### Choice of biaxial strain in the (100) plane for a target density of ZnCdSeS (Pmm2)

The aim is to find the biaxial strain in the (100) plane at which the density of ZnCdSeS (Pmm2) reaches 4.921 g/cm³, within 0.007 g/cm³. Calculations with Stillinger-Weber in LAMMPS are used. Calculations are available only at 0, +0.75, +1.5 and +2.25 %.

We start at 0 % and obtain 5.048 g/cm³. Because stretching a crystal usually lowers its density, a value that is too high points to the next setting, +1.5 %. It gives 4.958 g/cm³. By linear estimate from the last two runs, the target lies at about +2.12 %. The run at +2.25 %, the nearest setting available, gives 4.916 g/cm³. This is within tolerance of the target, 4.921 g/cm³, and the search ends after three runs.